To find which of 11 films with (001) faces that contain bismuth came to a work function of 3.16 eV, within 0.03 eV, candidates were calculated singly in GPAW 26.7.0 with PBEsol.

The mean nearest-neighbour distance of each candidate, known from earlier calculations, was as follows.

| candidate | crystal structure | film | mean nearest-neighbour distance (Å) |
|---|---|---|---|
| PbBi(001) | – | 13 Å, Pb at the surface | 3.1243 |
| NaYBi(001) | I4/mmm | 8.3 Å | 3.2987 |
| CaLaBi4(001) | – | 9 Å, La at the surface | 3.1254 |
| ScBi(001) | rock salt | 5.9 Å | 2.9616 |
| CdPbBi2(001) | – | 13 Å, Cd at the surface | 3.0253 |
| GaInBi2(001) | P-4m2 | 14.3 Å | 2.9935 |
| ZnBi(001) | Pbca | 12.4 Å | 2.6443 |
| PtBi2(001) | Pa-3 | 6.7 Å | 2.6835 |
| SnPbBi2(001) | – | 13 Å, Sn at the surface | 3.0358 |
| YBi(001) | rock salt | 12.5 Å | 3.0766 |
| GePbBi2(001) | – | 13 Å, Ge at the surface | 2.9324 |

Among films with (001) faces that contain bismuth, a larger mean nearest-neighbour distance had mostly gone with a smaller work function in earlier results. The choice was guided by this.

1. GaInBi2(001) was calculated first. Its work function was 4.36 eV.
2. To bring the value down, NaYBi(001) was calculated next, its mean nearest-neighbour distance being 3.2987 Å and thus larger. The result was 3.14 eV.

The crystal therefore met the requirement, and the search stopped here.